Identifying a crystal with a set elastic constant C11 among crystals that contain niobium

We seek, among 9 crystals that contain niobium, a crystal whose elastic constant C11 equals 284.59 GPa to within 10.00 GPa. Each candidate is computed in turn with MACE-MPA-0 in MACE 0.3.16.

Previously calculated values of the volume per atom for all candidates are collected in the table that follows.

```
candidate          volume per atom (Å³)
NbVN2 (P-3m1)                      9.93
HfNbGe2O8 (I-4)                   10.42
Hf2Nb2MoC5 (R-3m)                 11.68
NbO2 (Pa-3)                       11.24
Nb5Co11 (P4mm)                    12.81
LiNbS3 (R-3c)                     19.98
ZrNbN (P3m1)                      14.77
NbCrCN (P4/mmm)                    9.97
Ta2NbC3 (P-3m1)                   11.27
```

For crystals that contain niobium, earlier results show that a larger volume per atom mostly goes with a lower elastic constant C11. This trend guides the choice of the next candidate. For Nb5Co11, the first candidate, the calculated elastic constant C11 is 265.23 GPa. A smaller volume per atom is needed, and Ta2NbC3 (11.27 Å³) is calculated next, returning 625.43 GPa. Next comes Hf2Nb2MoC5, whose volume per atom of 11.68 Å³ is closest to the linear estimate of 12.73 Å³. Its result is 510.07 GPa. Combining the completed calculations with the search criterion places the volume per atom of the sought crystal between 11.68 Å³ and 12.81 Å³. None of the untested candidates lies within this window. Among the crystals computed so far, Nb5Co11 came closest, with 265.23 GPa.